## A target volume per atom among crystals of space group P6_3/mmc

The aim is a crystal with a volume per atom of 12.52 Å³, within 0.80 Å³, chosen from 12 crystals of space group P6_3/mmc. Candidates are calculated one by one with PBE in the unnamed code. The following table gives the mean atomic mass of the candidates, which is known beforehand.

```
candidate  mean atomic mass (u)
Cs2B                         92
CsBaPt3                     171
LiH3                          2
PdSb3                       118
CoRu2                        87
AuSi3                        70
Ca2C                         31
Na3ZrB                       34
SiBiS                        90
Pd                          106
Ti2W3                       129
Na2CO3                       18
```

Earlier results for crystals of space group P6_3/mmc show that those with a higher mean atomic mass mostly have a larger volume per atom. I use this to guide my choice.

Starting with Pd, I get 15.35 Å³. The result is too high. The next candidate should have a lower mean atomic mass, so I take Cs2B, with 92 u, and obtain 56.82 Å³. Contrary to what the rule of thumb suggests, Cs2B is further from the target than before. The mean atomic mass alone does not settle the matter, so I go on. Since the value lies above the target, I choose a crystal with a lower mean atomic mass. This is LiH3 (2 u), which gives 9.24 Å³. A straight line through the last two results puts the target at a mean atomic mass of about 8 u. Of the crystals left, Na2CO3 comes nearest, at 18 u, and it gives 12.76 Å³. This is near enough to 12.52 Å³, and I take this crystal as the one sought.